We are looking for a crystal with an ionisation energy of 7.360 eV, give or take 0.100 eV, among 15 films with (100) faces. Each candidate is calculated in turn with PBEsol, using VASP. The geometries used here come from an earlier relaxation with PBE.

For each candidate, the band gap from previous calculations is listed below.

```
candidate       crystal structure    film  band gap (eV)
Zn3Te2S(100)                I-4m2   4.2 Å          1.753
Na3HF2(100)                  C2/m   5.0 Å          3.216
SrCaH4(100)                Pmn2_1   9.3 Å          3.049
YClO(100)                  P4/nmm   9.8 Å          4.234
HfO2(100)                P4_2/nmc   3.6 Å          3.855
AlGaO3(100)                  C2/m  11.9 Å          3.011
LiSiNO(100)                Pca2_1  13.1 Å          3.561
TiO2(100)                I4_1/amd   5.7 Å          2.134
Al3B2P5(100)                 Imm2   7.2 Å          0.906
ZrTiO4(100)                Pmn2_1   7.9 Å          3.721
Sr2RuMoO6(100)               I4/m  11.2 Å          0.151
HfTiO4(100)                Pmn2_1   5.9 Å          4.059
ZrHfO4(100)                 I-4m2   4.0 Å          4.453
Si5Ge2C(100)                  I-4  10.5 Å          0.421
HfSnO4(100)               P-42_1m   9.7 Å          2.298
```

Earlier results for films with (100) faces show that those with a larger band gap mostly have a higher ionisation energy, which guides the choice here.

1. The first candidate is Na3HF2(100), and its ionisation energy comes out as 4.261 eV.
2. Too low. Moving to a larger band gap, we try ZrHfO4(100) (4.453 eV), which gives 7.402 eV.

That matches the target of 7.360 eV. Search closed after two runs.